The search covers 14 crystals that contain cobalt. Target: a formation energy of -0.4286 eV/atom, within 0.0300 eV/atom. Each candidate is calculated in turn, with r2SCAN in the unnamed plane-wave code.

Known values of the mean nearest-neighbour distance, from earlier calculations, are as follows:

```
candidate	structure	mean nearest-neighbour distance (Å)
CoPd2RuSi8	R-3m	2.3745
Fe2CoSn	F-43m	2.5860
Al3CoNi2	P-3m1	2.4503
CoCu	Amm2	2.4710
Al4CoNi2Cu	Pmmm	2.4745
CoSn	P6/mmm	2.5896
CoSnPb	Ima2	2.7412
CoAuSn	I4/mmm	2.6552
Co2Ni2SiGe3	P1	2.3026
Fe3Co2Ni7	P2/m	2.4668
Al4Co2AgRu	I4/mmm	2.4801
TiCoF6	Fm-3m	1.8886
TiCo3Ru3Mo	Pm	2.5488
Nb2CoCu	P4/mmm	2.6821
```

Among crystals that contain cobalt, a larger mean nearest-neighbour distance mostly goes with a higher formation energy. Earlier results show this. The choice of candidate follows it. Candidate one is TiCoF6. Result: -3.0903 eV/atom. This undershoots. The search turns to Fe2CoSn, whose mean nearest-neighbour distance is larger at 2.5860 Å. The result is 0.0617 eV/atom. A straight line through the last two results points to a mean nearest-neighbour distance of roughly 2.4775 Å. Among those left, Al4Co2AgRu is nearest with 2.4801 Å. Its result is -0.4379 eV/atom. This is the crystal sought. The search ends after three runs.